Goal: find among 10 films that contain bismuth a crystal whose work function is 4.2 eV, within 0.1 eV. Each candidate was calculated separately with PBEsol in Quantum ESPRESSO. Earlier calculations had given the mean nearest-neighbour distance for every candidate, as shown in the following table.

\begin{tabular}{lrrr}
\hline
candidate & crystal structure & film & mean nearest-neighbour distance (Å) \\
\hline
Na11Au4Bi5(110) & – & 13 Å, Au at the surface & 3.0205 \\
InBi(11-20) & – & 9 Å, In at the surface & 3.0797 \\
PtBi2(100) & I4/mmm & 8.5 Å & 2.8464 \\
Na11Ag4Bi5(110) & – & 13 Å, Ag at the surface & 3.0573 \\
In2Bi(11-20) & P6\_3/mmc & 8.1 Å & 3.1345 \\
MnBi(11-20) & NiAs type & 4.2 Å & 2.7170 \\
LaBi(001) & rock salt & 19.7 Å & 3.2457 \\
ScBi(001) & rock salt & 15.0 Å & 2.9275 \\
GaBi(001) & P4/nmm & 18.8 Å & 2.9158 \\
Sr2Bi(100) & I4/mmm & 7.5 Å & 3.4085 \\
\hline
\end{tabular}

The choice followed earlier results for films that contain bismuth, in which a larger mean nearest-neighbour distance was mostly accompanied by a smaller work function.

The first candidate was LaBi(001), and its work function came out as 3.9 eV.

Too low. The next candidate, In2Bi(11-20), had a smaller mean nearest-neighbour distance of 3.1345 Å and came out at 3.8 eV.

The result for In2Bi(11-20) moved away from the target, against the rule of thumb, so the mean nearest-neighbour distance was not all that counted. The search went on. Since the result was too low, we chose Na11Au4Bi5(110), with a smaller mean nearest-neighbour distance (3.0205 Å). Its result was 3.9 eV.

The value was below the target. We moved to a smaller mean nearest-neighbour distance and took GaBi(001) (2.9158 Å), which gave 4.4 eV.

A linear estimate gave about 2.9577 Å for the mean nearest-neighbour distance. The closest candidate left was ScBi(001), with 2.9275 Å, and it came out at 4.2 eV.

This was the crystal we were looking for, so the search ended after five runs.